Here we go through 14 films with (11-20) faces, calculating the electron affinity of one at a time with PBEsol in CP2K, until one reaches 3.666 eV within 0.100 eV. Here are the band gaps of the candidates, from calculations done before.

| candidate | crystal structure | film | band gap (eV) |
|---|---|---|---|
| Sn3Te2Se(11-20) | P-3m1 | 8.7 Å | 0.37 |
| CdO(11-20) | wurtzite | 5.5 Å | 0.88 |
| BaTiSe3(11-20) | P3m1 | 6.8 Å | 1.28 |
| SrCdF4(11-20) | R-3m | 4.0 Å | 4.44 |
| SiGe(11-20) | wurtzite | 5.9 Å, H-capped | 2.19 |
| ZrCu2WO6(11-20) | R-3 | 10.4 Å | 0.96 |
| AlBPN(11-20) | R3m | 6.3 Å | 1.31 |
| CsInO2(11-20) | P6_3/mmc | 8.5 Å | 1.58 |
| Ge5Sn(11-20) | P3m1 | 4.1 Å, H-capped | 1.70 |
| ZnS(11-20) | R3m | 7.6 Å | 2.58 |
| CsRb3CuIrC4(11-20) | P3m1 | 5.5 Å | 0.58 |
| Li2IBr(11-20) | – | 8 Å, I at the surface | 4.36 |
| Al2Ga2InAs5(11-20) | R3m | 8.1 Å | 0.95 |
| CdGeN2(11-20) | P3m1 | 4.9 Å | 0.26 |

Among films with (11-20) faces, a larger band gap has in earlier results mostly gone with a smaller electron affinity, and we use this to pick the next candidate.

The first candidate is Ge5Sn(11-20), and its electron affinity comes out as 3.266 eV.

We need a higher value, so we choose BaTiSe3(11-20) with its smaller band gap of 1.28 eV. It gives 3.668 eV.

This crystal is the one we were looking for.